Which of 12 crystals of space group R-3m has a density of 1.66 g/cm³, within 0.30 g/cm³? The density is calculated with MACE-MPA-0 in MACE, one candidate at a time. The table below gives the known mean atomic mass of every candidate.

```
candidate   mean atomic mass (u)
Li2HCl                     12.58
Na7AgO4                    27.73
GaCuO2                     41.32
Rh3Pb2Te2                 139.76
NiRuSi4                    45.35
Ti4CrN5                    31.35
Hf3C2                     111.90
HgSn3S4                    85.62
MnAl2B6                    19.31
MoB2                       39.19
TiIn                       81.34
ScAl3Cd2O8                 34.19
```

The choice of candidates is guided by a trend seen in earlier results for crystals of space group R-3m, in which a higher mean atomic mass is mostly accompanied by a higher density. For MoB2, the first crystal examined, the result is 7.02 g/cm³. The result exceeds the target, and the search turns to a lower mean atomic mass. The choice is MnAl2B6, at 19.31 u, which yields 3.94 g/cm³. With the value above the target, Li2HCl is chosen for its lower mean atomic mass of 12.58 u. Its result is 1.57 g/cm³. This crystal is therefore the one sought, and the search ends here.